Biaxial strain in the (0001) plane needed to reach a target mean nearest-neighbour distance for Mg3InAg4 (R-3m)

For Mg3InAg4 (R-3m), runs with PBEsol in VASP 6.6.1 search for the biaxial strain in the (0001) plane that brings the mean nearest-neighbour distance to 2.8299 Å, within 0.0006 Å. At settings other than -0.5, 0, +0.5 and +1 %, no runs can be done.

Starting at 0 % yields 2.8257 Å. Since the value is too low and a single run cannot tell the direction, +1 % is tried next, giving 2.8182 Å. From the last two results, a straight line suggests roughly -0.56 %. The nearest choice is -0.5 %, which gives 2.8300 Å. This falls within the tolerance, so the search for 2.8299 Å ends with three runs.

Below, the runs appear in the sequence in which they were carried out.

| strain (%) | mean nearest-neighbour distance (Å) |
|---|---|
| 0 | 2.8257 |
| 1 | 2.8182 |
| -0.5 | 2.8300 |